**Candidate selection for a required maximum atomic spin moment among films with (111) faces**

This memo sets out a search among 8 films with (111) faces for a maximum atomic spin moment of 1.672 μB within 0.080 μB, calculating one candidate at a time with PBEsol in SIESTA 5.4.2. For each candidate, the density of states near the Fermi level from previous calculations is tabulated below.

| candidate | crystal structure | film | DOS within 0.2 eV of the Fermi level (states/eV per atom) |
|---|---|---|---|
| CoCu2(111) | fluorite | 15.6 Å | 1.67 |
| FePd3(111) | Cu3Au type | 6.6 Å | 0.89 |
| Co(111) | fcc | 14.0 Å | 1.08 |
| LaMgTi2(111) | – | 9 Å, Ti at the surface | 1.34 |
| Ti2Co3Rh3(111) | – | 8 Å, Rh at the surface | 1.22 |
| CoNi6Cu(111) | – | 8 Å, Co at the surface | 1.37 |
| FeNi3(111) | Cu3Au type | 8.1 Å | 0.82 |
| Ni2Pd3(111) | – | 11 Å, Ni at the surface | 1.91 |

Past results for films with (111) faces suggest that a higher density of states near the Fermi level mostly means a smaller maximum atomic spin moment, and this is used to guide the search.

We began with LaMgTi2(111), which gives 1.364 μB. The value falls short of the target. We therefore moved to Ti2Co3Rh3(111), whose density of states near the Fermi level is lower at 1.22 states/eV per atom, and obtained 0.495 μB. The result for Ti2Co3Rh3(111) does not follow the trend with density of states near the Fermi level, so the density of states near the Fermi level is clearly not all that counts. Next comes FeNi3(111), chosen for its lower density of states near the Fermi level of 0.82 states/eV per atom because the last result was too low, and it yields 2.891 μB. The last two results, joined by a straight line, point to a density of states near the Fermi level of about 1.02 states/eV per atom. Co(111), with 1.08 states/eV per atom, is the closest remaining candidate and gives 1.674 μB. This crystal meets the requirement, and no further candidates need checking.